The question is at which biaxial strain in the (11-20) plane the in-plane stress of La2O3 (P-3m1) reaches 1.73 GPa, within 0.30 GPa. I answered it with LDA calculations in CP2K. We can run the calculations at -2, -1, +1 and +2 % and at no other setting.

I started at -1 %, which gives -1.65 GPa. So far the value is too low. The next setting follows from the fact that more stretching needs more tensile stress, which points to +1 %. Its result is 1.65 GPa. This is close enough to 1.73 GPa, and the search ends after two runs.